The question here is at which pressure the maximum atomic spin moment of Co3Pt (Cu3Au type) comes within 0.009 μB of 1.554 μB. I answered it with LDA calculations in GPAW. All calculations start from structures that I relaxed earlier with PBEsol. Calculations are possible at 0, 5, 10, 15 and 20 GPa only, and at no other setting.

A first calculation at 0 GPa gives 1.676 μB.

My first run used a setting at one end of the range, and its value came out too high. That leaves only the settings on one side, so I ran 10 GPa next. It gives 1.598 μB.

Taking the last two runs and joining them by a straight line gives about 15.6 GPa for the target. Running 15 GPa, the closest available, gives 1.553 μB.

With this result the search is finished, after three runs in total.